### Searching crystals of three elements for a chosen effective hole mass

The aim is to find, among 11 crystals of three elements, one with an effective hole mass of 0.67 mₑ, within 0.05 mₑ. Candidates are calculated one after another with PBE+D3 in CP2K. The crystal structures were relaxed beforehand with PBEsol.

For each candidate, the band gap is already known from previous calculations. The table lists these values.

```json
[
  {"candidate": "SiGe5N8 (F-43m)", "band gap (eV)": 1.980},
  {"candidate": "SiSnC2 (P6_3mc)", "band gap (eV)": 1.679},
  {"candidate": "Al5In2Sb7 (I-4m2)", "band gap (eV)": 0.909},
  {"candidate": "Mg5Zn2O7 (C2/m)", "band gap (eV)": 2.663},
  {"candidate": "BaClF (P4/nmm)", "band gap (eV)": 5.386},
  {"candidate": "Al3As2P (Cc)", "band gap (eV)": 1.483},
  {"candidate": "GeTeO4 (Cmmm)", "band gap (eV)": 0.555},
  {"candidate": "SnTeO4 (Cmmm)", "band gap (eV)": 0.640},
  {"candidate": "SiTeO4 (Cmmm)", "band gap (eV)": 0.335},
  {"candidate": "Cd4HgS5 (P6_3mc)", "band gap (eV)": 0.674},
  {"candidate": "Na2GeO3 (Cmc2_1)", "band gap (eV)": 3.126}
]
```

The search relies on a trend seen in earlier results for crystals of three elements. Those with a larger band gap mostly have a larger effective hole mass. The search starts with Cd4HgS5, which gives 0.37 mₑ. Too low. The search moves to a larger band gap and takes Al5In2Sb7 (0.909 eV). Its result is 0.14 mₑ. The rule of thumb fails for Al5In2Sb7, whose result moved away from the target. The band gap is only part of the picture. The search goes on. Since the value is too low, SiSnC2 is chosen next for its larger band gap, 1.679 eV. It gives 0.54 mₑ. By a linear estimate from the last two results, the target lies near a band gap of 1.929 eV. The closest candidate left is SiGe5N8 (1.980 eV). It gives 0.71 mₑ. That matches the target of 0.67 mₑ, so this is the crystal sought. The search stops here.